We have 9 films with (110) faces and want one with a surface energy of 0.32 J/m², give or take 0.04 J/m². The surface energy is obtained from HSE06 calculations in VASP, for one candidate after another.

The following table collects the mean nearest-neighbour distance of the candidates, as found in earlier calculations.

| candidate | crystal structure | film | mean nearest-neighbour distance (Å) |
|---|---|---|---|
| MgZnSe2(110) | I-42d | 8.2 Å | 2.444 |
| SiN2(110) | Pa-3 | 7.9 Å | 1.582 |
| SnS2(110) | I-42d | 6.1 Å | 2.423 |
| AlInP2(110) | I-42d | 6.0 Å | 2.378 |
| TlCl(110) | rock salt | 11.2 Å | 3.124 |
| CdZnS2(110) | I-42d | 7.9 Å | 2.345 |
| TaNO(110) | P2_1/c | 3.5 Å | 1.910 |
| Mg3BN3(110) | P4/mmm | 6.5 Å | 1.740 |
| Pb3TeSe2(110) | P2/m | 7.6 Å | 2.869 |

Among films with (110) faces, a larger mean nearest-neighbour distance has mostly gone together with a lower surface energy in earlier results, and we use this to choose.

We calculate Mg3BN3(110) first and obtain 0.76 J/m².

To bring the value down, we pick CdZnS2(110), whose mean nearest-neighbour distance of 2.345 Å is larger. This yields 0.42 J/m².

Fitting a straight line to the last two results gives a mean nearest-neighbour distance of about 2.523 Å for the target. The best match left is MgZnSe2(110), with 2.444 Å, and it gives 0.41 J/m².

Too high. The next candidate, Pb3TeSe2(110), has a larger mean nearest-neighbour distance (2.869 Å) and gives 0.31 J/m².

Since the result lies within the tolerance, this is the crystal sought and no further candidates need checking.